LuAl2BiO6 (Fm-3m): the pressure at which a target band gap is reached

It is to be determined at which pressure a band gap of 2.42 eV ± 0.01 eV is obtained for LuAl2BiO6 (Fm-3m). PBEsol calculations are run in ABINIT for this. Runs can be performed at the following settings only: 0, 3, 6 and 9 GPa.

A starting run at 0 GPa yields 2.31 eV. Too low a value was returned by the first run, made at an extreme setting. This left settings on a single side, of which 6 GPa was taken next. It gave 2.42 eV. This result is accepted, as it falls within the tolerance of the target. The search required two runs.